# Finding a wanted maximum zone-centre phonon frequency without LO shift within crystals of three elements

Among 13 crystals of three elements, one with a maximum zone-centre phonon frequency without LO shift of 162.15 cm⁻¹, within 20.00 cm⁻¹, was sought. Candidates were calculated one after another with SevenNet-l3i5+D3(BJ) in SevenNet. Values of mean nearest-neighbour distance for all candidates were available from earlier calculations and are tabulated below.

```json
[
  {"candidate": "Ga3In2N5", "structure": "R3m", "mean nearest-neighbour distance (Å)": 2.0042},
  {"candidate": "ScAlO3", "structure": "R3c", "mean nearest-neighbour distance (Å)": 1.9185},
  {"candidate": "CsRbF2", "structure": "P4/mmm", "mean nearest-neighbour distance (Å)": 3.0652},
  {"candidate": "Al4GeO8", "structure": "C2/m", "mean nearest-neighbour distance (Å)": 1.8042},
  {"candidate": "CaPb2I6", "structure": "P3m1", "mean nearest-neighbour distance (Å)": 3.1994},
  {"candidate": "CdGeAs2", "structure": "I-42d", "mean nearest-neighbour distance (Å)": 2.5002},
  {"candidate": "KNbCl6", "structure": "F-43m", "mean nearest-neighbour distance (Å)": 2.5158},
  {"candidate": "Sr2NF", "structure": "R-3m", "mean nearest-neighbour distance (Å)": 2.6108},
  {"candidate": "NaVO2", "structure": "R-3m", "mean nearest-neighbour distance (Å)": 2.1401},
  {"candidate": "ZrPbBr6", "structure": "P312", "mean nearest-neighbour distance (Å)": 2.6982},
  {"candidate": "ZnB2I8", "structure": "P-3m1", "mean nearest-neighbour distance (Å)": 2.2962},
  {"candidate": "YInO3", "structure": "R32", "mean nearest-neighbour distance (Å)": 2.1893},
  {"candidate": "GdBrO", "structure": "P4/nmm", "mean nearest-neighbour distance (Å)": 2.5739}
]
```

The choice of candidates followed a trend seen in earlier results for crystals of three elements: where the mean nearest-neighbour distance was larger, the maximum zone-centre phonon frequency without LO shift was mostly lower.

For Sr2NF, the first candidate, the result was 395.50 cm⁻¹.

Too high. A larger mean nearest-neighbour distance was sought, and CsRbF2, at 3.0652 Å, gave 157.92 cm⁻¹.

This was the crystal sought, and the search for 162.15 cm⁻¹ ended after two runs.